The aim is to find the biaxial strain in the (110) plane at which the strain normal to the plane of TiCu (P4/nmm) reaches -1.05 %, within 0.20 %. This is determined by a series of r2SCAN calculations in the unnamed plane-wave code. Within this study, a crystal can be evaluated at -3, -1.5, +1.5 and +3 % only.

The search begins at +3 %, where the result is -2.21 %. So far the value is too low. It is known that a crystal that is stretched in a plane usually gets thinner across it. The search therefore moves to -1.5 %, and the result is 1.02 %. A linear estimate from the two latest runs gives approximately +1.4 %. The nearest available setting is +1.5 %, where the result is -1.12 %. This is within the tolerance around the target, and no further runs are needed. The search required three runs in total.